### Maximum zone-centre phonon frequency without LO shift across crystals with the rock-salt structure: search for a target value

Among 9 crystals with the rock-salt structure, we look for one whose maximum zone-centre phonon frequency without LO shift equals 130 cm⁻¹, within 20 cm⁻¹, calculating one candidate after another with optB88-vdW in CP2K.

For each candidate, earlier calculations supply the volume per atom, shown in the table that follows.

```
candidate  volume per atom (Å³)
TaB                       12.11
NbC                       11.45
VC                         9.05
PdTe                      22.77
AlSb                      24.79
AlN                        8.39
ZrP                       18.72
TaSi                      17.17
TiC                       10.21
```

The choice follows a trend in earlier results for crystals with the rock-salt structure: where the volume per atom is larger, the maximum zone-centre phonon frequency without LO shift is mostly lower.

1. We start with AlN, which gives 433 cm⁻¹.
2. The result lies above the target. We move to a larger volume per atom and take ZrP (18.72 Å³), which yields 310 cm⁻¹.
3. Too high, so we turn to AlSb, whose volume per atom of 24.79 Å³ is larger. It gives 125 cm⁻¹.

The search therefore ends with this crystal as the one sought.